Which of 10 crystals that contain aluminium has a density of 5.034 g/cm³, within 0.200 g/cm³? Candidates were calculated one at a time using PBEsol in VASP.

For all candidates, the mean atomic mass was available beforehand, as listed below.

| candidate | structure | mean atomic mass (u) |
|---|---|---|
| AlTlPt4P3I3 | P3m1 | 123.78 |
| TiTaAl4Ni2 | Pmm2 | 56.77 |
| Al2In2SbP3 | Amm2 | 62.29 |
| AlGa5As2N4 | P3m1 | 48.46 |
| AlB3P2N2 | R3m | 18.67 |
| MgAlIr2 | Heusler | 108.93 |
| AlNiCuMo | P4mm | 61.29 |
| Sc6AlInN8 | Cm | 32.72 |
| AlGa3Bi3As | Pmm2 | 117.25 |
| AlBiO3 | cubic perovskite | 56.79 |

Among crystals that contain aluminium, earlier data showed mean atomic mass and density mostly rising together: a higher mean atomic mass usually meant a higher density. Candidates were picked accordingly.

Run one was done for AlNiCuMo and gave 8.088 g/cm³. Too high. The next candidate, AlB3P2N2, had a lower mean atomic mass (18.67 u) and gave 3.120 g/cm³. Drawing a straight line through the last two points gave a mean atomic mass of about 35.09 u. Sc6AlInN8, with 32.72 u, was nearest among those left and yielded 4.926 g/cm³. This crystal matched the requirement, and the search ended after three runs.